The question is which of 15 films that contain molybdenum has a density of states near the Fermi level of 0.457 states/eV per atom, within 0.030 states/eV per atom. The density of states near the Fermi level is calculated for one candidate at a time with PBEsol in GPAW. The candidates and their mean nearest-neighbour distances, as obtained in earlier calculations, are as follows:

```
candidate        crystal structure                     film  mean nearest-neighbour distance (Å)
NbMo(110)                CsCl type                   11.3 Å                                 2.72
W2MoSi5Ge(100)                   –  12 Å, Ge at the surface                                 2.51
WMo2(0001)               CdI2 type                   10.9 Å                                 2.59
Zr3MoC4(010)                  C2/m                    4.9 Å                                 2.14
WMo(110)                      Cmme                    6.4 Å                                 2.60
OsMo(11-20)                WC type                    5.5 Å                                 2.56
PtMo(001)                     Pmma                   14.7 Å                                 2.70
WMoSi4(0001)                     –   9 Å, Mo at the surface                                 2.48
W2MoSi4Ge2(100)               Fmm2                    6.9 Å                                 2.54
ScGa4Mo2(101)               I4/mmm                   12.3 Å                                 2.60
MoSiC2(11-20)               P6_3mc                    4.6 Å                                 1.86
CoMoSi(110)           half-Heusler                    5.8 Å                                 2.31
MoSiGe(010)                   Fdd2                    4.4 Å                                 2.52
TiMo(010)                     Cmmm                   11.6 Å                                 2.64
TiMoSi2(010)                 P-6m2                    7.3 Å                                 2.51
```

Since earlier results for films that contain molybdenum show that a larger mean nearest-neighbour distance mostly comes with a higher density of states near the Fermi level, that relation is used to decide which candidate to try. For the first candidate, WMo2(0001), the calculated density of states near the Fermi level is 0.671 states/eV per atom. The result is too high, so a crystal whose mean nearest-neighbour distance is smaller comes next. That is WMoSi4(0001) (2.48 Å), which gives 0.483 states/eV per atom. This is the one we were after, which ends the search after two runs.